Calculations with MACE-MPA-0 in MACE are used to find which of 10 crystals of space group P6_3/mmc that contain iridium has a volume per atom of 14.09 Å³ to within 0.10 Å³, treating one candidate at a time. The table below gives the known mean atomic mass of every candidate.

\begin{tabular}{lr}
\hline
candidate & mean atomic mass (u) \\
\hline
CoIrSi & 93.1 \\
Ir3W & 190.1 \\
NbIr3 & 167.4 \\
VIr3 & 156.9 \\
CoIrGe & 107.9 \\
MnIr3 & 157.9 \\
Ir2Si & 137.5 \\
NiIrGe & 107.8 \\
Mn3Ir & 89.3 \\
Cu3Ir & 95.7 \\
\hline
\end{tabular}

The choice of the next candidate is guided by earlier results for crystals of space group P6_3/mmc that contain iridium, in which a higher mean atomic mass is mostly accompanied by a larger volume per atom.

The first candidate is Cu3Ir, with a calculated volume per atom of 12.64 Å³. Because the result lies below the target, the choice falls on a crystal with a higher mean atomic mass, namely Ir2Si (137.5 u). The calculated value is 13.80 Å³. A straight line through the last two results puts the target at a mean atomic mass of about 147.9 u. Of the remaining candidates, VIr3 comes closest (156.9 u), and it gives 14.03 Å³. With this result inside the tolerance, the search identifies this crystal as the one sought.